I have 9 films that contain aluminium to choose from and want one with an ionisation energy of 6.61 eV, within 0.09 eV. The ionisation energy is calculated with PBE in SIESTA, candidate by candidate. Before these calculations, I relaxed the crystal structures with PBEsol. I start from the band gap of each candidate, known from earlier calculations:

| candidate | crystal structure | film | band gap (eV) |
|---|---|---|---|
| Al4GaSb4P(11-20) | R3m | 8.5 Å | 0.766 |
| Al2In3P5(11-20) | R3m | 6.1 Å | 0.600 |
| Al2GaP2N(11-20) | P3m1 | 5.5 Å | 0.612 |
| AlHO2(001) | Pa-3 | 7.1 Å | 4.133 |
| Al3In2As4P(010) | Imm2 | 8.2 Å | 1.009 |
| AlIn4Sb2P3(010) | R3m | 8.6 Å | 1.098 |
| AlIn4As3P2(100) | C2 | 18.7 Å | 1.000 |
| AlGa2N3(110) | – | 10 Å, Al at the surface | 1.852 |
| Na3AlP2(001) | Ibam | 6.7 Å | 0.985 |

Earlier results on films that contain aluminium link a larger band gap to a higher ionisation energy in most cases, and I rely on that when picking candidates.

My first calculation is for Al2In3P5(11-20), and it gives 5.32 eV. That is too low, so I turn to a crystal with a larger band gap: AlGa2N3(110), whose band gap is 1.852 eV. It gives 5.47 eV. Since the value is too low, I choose a crystal with a larger band gap, namely AlHO2(001) at 4.133 eV. Its result is 6.94 eV. If the results so far and the search rule are right, the wanted crystal has a band gap between 1.852 eV and 4.133 eV. I find no untried candidate in that range, so I end the search here. The closest I got was AlHO2(001), at 6.94 eV, against a target of 6.61 eV.